The question is which pressure brings the lattice thermal conductivity at 300 K of B2SbAs (P-4m2) to 330.51 W/(m K), within 3.00 W/(m K). Calculations with PBEsol in Quantum ESPRESSO answer it. The available settings are 0, 4, 8 and 12 GPa. No others can be run.

The first run, at 12 GPa, gives 342.41 W/(m K). The first setting lay at the edge of the range. The resulting value was too high. The search could only continue in one direction. It continued with 4 GPa. The value there is 312.98 W/(m K). Fitting a straight line to the last two points puts the target at about 8.8 GPa. The run at 8 GPa, the nearest option, gives 329.69 W/(m K). The result lies within the tolerance. No further runs are needed.